# A crystal with a chosen formation energy among crystals of four elements

Task: among 13 crystals of four elements, find one with a formation energy of −3.32 eV/atom, within 0.10 eV/atom. Method: PBEsol. Program: SIESTA. One candidate per run.

Earlier calculations give the mean nearest-neighbour distance of each candidate. The table lists them.

| candidate | mean nearest-neighbour distance (Å) |
|---|---|
| HfTiMo2O8 (P2) | 1.98 |
| Mg2SnPBr3 (P4/mmm) | 2.80 |
| CaZrSO2 (P4/mmm) | 2.31 |
| GaIn3Sb3As (Amm2) | 2.67 |
| Zr2Mo2C3N (R-3m) | 2.22 |
| LaAl2BiO6 (Imm2) | 2.01 |
| AlInHgTe4 (I-4) | 2.69 |
| LiLaZn4Ge4 (P4mm) | 2.61 |
| KNaNb2Se6 (Pmm2) | 2.59 |
| LuScSi2O7 (C2) | 1.73 |
| TiNb2MoN4 (P-3m1) | 2.17 |
| Ca4ScNbSe8 (C2/m) | 2.67 |
| Zr3HfNbN5 (Imm2) | 2.24 |

Earlier data on crystals of four elements: mean nearest-neighbour distance and formation energy mostly rise together. So a larger mean nearest-neighbour distance points to a higher formation energy. This guides the selection.

First candidate: LaAl2BiO6. Its formation energy comes out at −2.83 eV/atom. This is too high. The next choice is HfTiMo2O8, whose mean nearest-neighbour distance is smaller, at 1.98 Å. It gives −2.55 eV/atom. The result for HfTiMo2O8 moved away from the target. This goes against the rule of thumb. So the mean nearest-neighbour distance is not all that counts. The search goes on. To lower the result, the next candidate has a smaller mean nearest-neighbour distance: LuScSi2O7 at 1.73 Å, yielding −3.28 eV/atom. The result is within the tolerance. This crystal is the answer. The search took three runs.